We want to find the biaxial strain in the (100) plane at which Co2PtSi6 (Immm) attains a mean nearest-neighbour distance of 2.3246 Å, to within 0.0020 Å. This is done with a series of calculations using PET-OMat-S in UPET. The calculations, however, can only be carried out at -2.25, -1.5, -0.75 and 0 %, and at no other settings.

At -2.25 %, the initial run gives a value of 2.3130 Å. The result up to this point is too low. It is known that stretching a crystal usually moves its atoms apart, so the setting has to be shifted accordingly, and with -1.5 % the calculation gives 2.3241 Å. Since this is within the tolerance, no further runs are needed, and the search ends after two runs.